We vary the biaxial strain in the (001) plane for SnPbTe2 (Pmma). The goal is a mean nearest-neighbour distance of 3.2386 Å, within 0.0010 Å. The calculations use r2SCAN in VASP 6.6.1. Settings in between cannot be run. The allowed settings are -1, -0.5, 0, +0.5 and +1 %.

The first run is at 0 %. It gives 3.2278 Å. Our value is too low. It is known that stretching a crystal usually moves its atoms apart. This points to +0.5 % as the next setting. With +0.5 %, the value is 3.2331 Å. A straight line through the last two runs reaches the target at about +1.02 %. The nearest available setting is +1 %. It gives 3.2386 Å. The value lies within the tolerance. We stop after three runs.